Calculations with PBE in the unnamed code locate the pressure that brings the volume per atom of Nb5Mn5Si6 (P31m) to 13.855 Å³, within 0.030 Å³. Results are available solely for 0, 2, 4 and 6 GPa.

A first calculation at 0 GPa yields 14.354 Å³. The result is too high, and because pressure lowers the volume per atom, the correction points toward 2 GPa. The run there gives 14.173 Å³. A linear estimate places the target at about 5.5 GPa. The run at the nearest setting, 6 GPa, yields 13.847 Å³. This meets the target within the tolerance and concludes the search.

All runs are summarized below in the order in which they were carried out.

```
pressure (GPa),volume per atom (Å³)
0,14.354
2,14.173
6,13.847
```